Target: shortest interatomic distance of Si (diamond) at 2.366 Å ± 0.001 Å. Variable: pressure. Method PBE, program unnamed. Runs are available only at -2, -1, 0, 0.3, 1.5, 3, 5, 7.5 and 10 GPa.

First run at 0 GPa gives 2.369 Å. The result is too high, and pressure usually brings the atoms closer together. That points to 1.5 GPa, which was run next and gives 2.356 Å. Estimate by straight line: 0.35 GPa. Next run at 0.3 GPa: 2.366 Å. This is within the tolerance around the target of 2.366 Å, so the search ends here after three runs.